The goal is the strain along [0001] under uniaxial stress at which ZrTiGe2O6 (R3m) has a density of 4.659 g/cm³, to within 0.007 g/cm³. Each run uses PBE in VASP. Only -2.4, -1.2, 0, +1.2 and +2.4 % are open to calculation.

Start at +1.2 %. This gives 4.587 g/cm³. So far the result is too low. We know that stretching a crystal usually lowers its density. That points to −1.2 %, which gives 4.657 g/cm³. The target is 4.659 g/cm³, and this result lies within the tolerance. We stop here.